We sought which of 9 crystals that contain germanium has an effective hole mass of 0.453 mₑ, within 0.080 mₑ, calculating the effective hole mass one candidate at a time with r2SCAN+rVV10 in the unnamed plane-wave code.

From earlier calculations, the band gap is available for all candidates. These values are listed below.

| candidate | band gap (eV) |
|---|---|
| Ge7SnS8 (Cm) | 1.3 |
| Ge4SnTe4Se (R3m) | 0.6 |
| HfNiGe (half-Heusler) | 0.7 |
| MgHfGe2O5 (P3m1) | 1.3 |
| Si3GeO8 (Cmmm) | 5.0 |
| HfTi2GeO8 (Pmm2) | 2.8 |
| Si7GeC8 (R3m) | 1.7 |
| Cs2GePbI6 (Fm-3m) | 1.0 |
| GeS2 (P6_222) | 1.3 |

In earlier results for crystals that contain germanium, crystals with a larger band gap mostly had a larger effective hole mass as well, which guides the selection here. For the first candidate, Ge7SnS8, the calculation gives 1.149 mₑ. The value lies above the target, and the next candidate, Ge4SnTe4Se, has a smaller band gap of 0.6 eV. It yields 0.174 mₑ. On a linear estimate, the target should be met at a band gap near 0.8 eV. HfNiGe, with a band gap of 0.7 eV, is the nearest of the remaining crystals and gives 0.484 mₑ. This matches the target of 0.453 mₑ within the tolerance, so this crystal is the one in question.